The task is to determine the biaxial strain in the (100) plane that brings the density of Al2Ni (C2/m) to 4.864 g/cm³ ± 0.008 g/cm³, by calculations with LDA in VASP. No setting other than -1.5, -0.75, 0, +0.75 and +1.5 % is available for a run.

At 0 %, the starting point, the result is 4.796 g/cm³. The value so far is too low. Since stretching a crystal usually lowers its density, the next setting is -1.5 %. It gives 4.880 g/cm³. With the target between the values at -1.5 % and 0 %, the search moves to -0.75 %, which gives 4.841 g/cm³. The target of 4.864 g/cm³ falls between the results of the neighbouring settings -1.5 % and -0.75 %. Both results lie outside the tolerance, so no setting is found. Of the two, -1.5 % comes closest, with 4.880 g/cm³. Interpolating linearly gives about -1.19 %.